### Finding the biaxial strain in the (111) plane that gives MnNi2Sn (Heusler) the density I want

To find the biaxial strain in the (111) plane at which MnNi2Sn (Heusler) has a density of 8.833 g/cm³ (within 0.020 g/cm³), I ran a series of MACE-MPA-0 calculations with MACE. The calculations can only be done at -1.6, -0.8, 0, +0.8 and +1.6 %, not at values in between.

A first calculation at 0 % comes out at 8.658 g/cm³. The value so far is too low, and since stretching a crystal usually lowers its density, the next setting to try is -0.8 %, which gives 8.752 g/cm³. A straight line through the last two runs reaches the target at about -1.49 %. The nearest available setting is -1.6 %, which gives 8.841 g/cm³. This is close enough to the target of 8.833 g/cm³, and the search ends after three runs.